Finding the strain along [010] under uniaxial stress at which HfTiI8 (P2) reaches a given transverse strain

I looked for the strain along [010] under uniaxial stress at which the transverse strain of HfTiI8 (P2) comes to -0.180 %, within 0.020 %, using PET-OMat-S+D3(BJ) in UPET 0.3.1. We can only run the calculations at -1, -0.5, +0.5 and +1 %.

Run one, at -0.5 %: 0.080 %. The value so far is too high. Since a crystal that is stretched in one direction usually shrinks across it, the next run was +1 %, which gave -0.188 %.

This lies within the tolerance of the target, which ends the search. Between the runs, interpolation gives -0.180 % at about +0.955 %.